Target: a density of 2.36 g/cm³ for NaCl (rock salt), within 0.02 g/cm³. Setting: pressure. Method: PBE+D3(BJ) in SIESTA 5.4.2. For this, the options are 0, 2, 4, 6 and 8 GPa, with nothing outside that list.

We start at 0 GPa, which gives 2.22 g/cm³. So far the result is too low, and pressure raises the density. That points to 4 GPa, and the run there gives 2.47 g/cm³.

Drawing a straight line through the last two results puts the target near 2.2 GPa. We run the nearest available setting, 2 GPa, and get 2.36 g/cm³. With 2.36 g/cm³ at 2 GPa, the target of 2.36 g/cm³ is met, after three runs.

All of the runs above appear in the following table, in order of execution.

```
pressure (GPa),density (g/cm³)
0,2.22
4,2.47
2,2.36
```